# Adjusting the pressure to reach a target density in NiCl2 (R-3m)

For NiCl2 (R-3m), we want to find the pressure at which the density comes to 3.79 g/cm³, within 0.02 g/cm³. We answer this with calculations using r2SCAN+rVV10 in the unnamed plane-wave code. To answer this, we work with a short list of settings: -1, 0, 0.3, 0.7, 1.5, 5, 7.5 and 10 GPa. No other settings can be used for the runs.

We begin at 0 GPa. This first run gives 3.65 g/cm³. At this point the result is too low. Here a basic fact helps us: pressure raises the density. Following it, we choose 5 GPa for the next run and obtain 4.08 g/cm³. A linear estimate from the last two runs puts the target at about 1.63 GPa. The nearest setting we can use is 1.5 GPa, which gives 3.82 g/cm³. The target lies between the results at 0 GPa and 1.5 GPa, so the next run is at 0.7 GPa, which lies between them. It gives 3.74 g/cm³. The search ends without a matching setting. The target of 3.79 g/cm³ lies between the results for 0.7 GPa and 1.5 GPa, which are neighbouring settings, but neither result is within the tolerance. The closer of the two is 1.5 GPa, with 3.82 g/cm³. A straight line between the two results would reach the target at about 1.20 GPa.